We want to know at which biaxial strain in the (001) plane the mean nearest-neighbour distance of AlFeCo2 (Heusler) comes to 2.4280 Å, allowing 0.0010 Å either way. r2SCAN+rVV10 calculations in the unnamed code will tell us. In this exercise, calculations are limited to -3, -2, -1 and 0 %.

We start at 0 % and get 2.4440 Å. At this point the result is too high, and stretching a crystal usually moves its atoms apart. The search therefore continues with -1 %, which yields 2.4365 Å. Drawing a straight line through the last two results, we expect the target at about -2.1 %. We run at the closest available setting, -2 %, and get 2.4299 Å. The direction was right, the step too small. At -3 %, further along, the result is 2.4245 Å. Between -3 % and -2 % there is no other setting to try, and the target of 2.4280 Å falls between their results. Neither result is within the tolerance. We report -2 % as the closest, with 2.4299 Å, and note that a straight line between the two results crosses 2.4280 Å at about -2.4 %.